**The density of GaN (wurtzite) as a function of biaxial strain in the (10-10) plane**

For GaN (wurtzite) I wanted the biaxial strain in the (10-10) plane at which the density reaches 5.97 g/cm³, within 0.01 g/cm³. I searched for it with Tersoff calculations in LAMMPS. The settings are limited to 0, +1, +2 and +3 %, so any run has to use one of them.

I started at 0 %, which gave 6.11 g/cm³.

The current value is too high. Stretching a crystal usually lowers its density, so I chose +1 % as the next setting. It gave 6.04 g/cm³.

The last two runs put the target at about +2.0 % on a straight line. At +2 %, the nearest available setting, I got 5.97 g/cm³.

Since this lies within the tolerance, no further runs were needed. The search took three runs in total.